Which of the crystals of four elements has the wanted maximum zone-centre phonon frequency without LO shift

Which of these 10 crystals of four elements reaches a maximum zone-centre phonon frequency without LO shift of 142 cm⁻¹? A miss of up to 20 cm⁻¹ is allowed. We compute the maximum zone-centre phonon frequency without LO shift of one candidate after another, using PET-OMat-S in UPET. Below is the mean nearest-neighbour distance for each candidate. These values come from earlier calculations.

```
candidate,mean nearest-neighbour distance (Å)
ZrVRuN3 (P-6),2.0883
K3NaCuCl6 (R-3m),2.6925
Ti2NiSe2S2 (Cm),2.4278
NiCu4AgSn2 (R3m),2.6089
ZrHfInC (P-6m2),2.5053
Sc3BePS4 (P-43m),2.3037
Ga2NiPt4Re (R-3m),2.6200
Al3Ga2Sb4P (R3m),2.5932
RbNdMgHg (F-43m),3.5150
HfIrRu2O8 (C2/m),1.9883
```

Among crystals of four elements, a larger mean nearest-neighbour distance mostly goes with a lower maximum zone-centre phonon frequency without LO shift. We use this to choose the next candidate. Sc3BePS4 comes first. Its maximum zone-centre phonon frequency without LO shift is 636 cm⁻¹. This is above the target. Next comes RbNdMgHg, whose mean nearest-neighbour distance is larger: 3.5150 Å. It gives 150 cm⁻¹. This is the crystal we were looking for.